We look for the biaxial strain in the (010) plane at which AlGaIn2As4 (Pmm2) has a density of 4.784 g/cm³, within 0.006 g/cm³. All runs use CHGNet 0.3.0 in the chgnet package. Calculations can be run at 0, +1.2, +2.4 and +3.6 % and at no other settings.

Starting at +2.4 % gives 4.836 g/cm³. So far the result is too high, and stretching a crystal usually lowers its density. The search therefore moves to +3.6 %, giving 4.788 g/cm³. The result meets the target of 4.784 g/cm³ within tolerance, and the search is complete.